**Screening of crystals that contain silicon for a chosen linear thermal expansion coefficient at 300 K**

I wanted to find which of 10 crystals that contain silicon has a linear thermal expansion coefficient at 300 K of 5.13 ×10⁻⁶/K, within 0.40 ×10⁻⁶/K, calculating the linear thermal expansion coefficient at 300 K for one candidate at a time with PET-OMAD-S in UPET 0.3.1.

For each candidate, the formation energy from earlier calculations is as follows.

```
candidate	formation energy (eV/atom)
SiGe (Pmma)	0.01
SrLaCu4Si4 (Cmmm)	-0.51
Hf4SiGe3S4 (I-42m)	-1.20
SiGe2C (P-4m2)	0.46
TiSi (Pnma)	-0.86
TiSi2C3 (I-4m2)	-0.11
NaAlSi (P4/nmm)	-0.09
LaYRu4Si4 (Cmmm)	-0.89
Si5Sn (P3m1)	0.10
SiSn (P-6m2)	0.13
```

To choose among the candidates, I rely on earlier results for crystals that contain silicon, which show that those with a higher formation energy mostly have a smaller linear thermal expansion coefficient at 300 K.

Starting candidate: NaAlSi, result 21.13 ×10⁻⁶/K. The result is above the target. Next came SiSn, with a higher formation energy of 0.13 eV/atom, which gave 5.24 ×10⁻⁶/K. That matches the target of 5.13 ×10⁻⁶/K within the tolerance, so this is the crystal I was after.